Setting the density of MoO3 (Cmcm) by varying the strain along [100] under uniaxial stress

At what strain along [100] under uniaxial stress does the density of MoO3 (Cmcm) reach 4.685 g/cm³, to within 0.006 g/cm³? We answer this with rev-vdW-DF2 calculations in VASP. Since calculations could be done at -2, -1, 0, +1 and +2 % only, the question must be answered among these values.

The search opens with a run at 0 %, which gives 4.697 g/cm³. Because stretching a crystal usually lowers its density and the current value is too high, the search moves to +2 %. The result there is 4.637 g/cm³.

Between 0 % and +2 % the result must cross the target. At +1 %, within that interval, we obtain 4.669 g/cm³. So the search ends without a match. Between 0 % and +1 % the result passes through 4.685 g/cm³, but neither setting lands within the tolerance. The nearer is 0 % (4.697 g/cm³). Interpolating linearly, the target would be met at about +0.4 %.